Among 9 crystals of four elements, we look for one with a volume per atom of 11.010 Å³ within 0.100 Å³, calculating candidates one at a time with AM05 in VASP 6.6.1. The mean atomic mass of each candidate is already known:

```
candidate,structure,mean atomic mass (u)
SrHf2PbO6,P4/mmm,74.8
Ti3Ir3Si2Ge,P-62m,94.3
Al4CdAs4Te,R3m,64.8
Ti2NbRu4W,Pmmm,97.1
ZrMoCN,R3m,53.3
Ba2HfNbO6,P4/mmm,64.2
Ba2TiSnO6,P4/mmm,53.7
TaVMoC2,R3m,70.4
SrTiFe2O6,R32,34.3
```

Earlier results for crystals of four elements show that those with a higher mean atomic mass mostly have a larger volume per atom, which guides the choice. First, Ti3Ir3Si2Ge is calculated, giving 14.545 Å³. This is too high, so a crystal with a lower mean atomic mass follows: SrHf2PbO6 (74.8 u), which gives 13.802 Å³. Being too high, the result calls for a lower mean atomic mass. Ba2HfNbO6, with 64.2 u, gives 14.052 Å³. Contrary to the rule of thumb, the result moved away from the target with Ba2HfNbO6. Factors other than the mean atomic mass play a role, and we go on. A lower mean atomic mass should lower the result, so ZrMoCN (53.3 u) is calculated next, giving 11.000 Å³. The search therefore ends here, with this crystal as the one sought.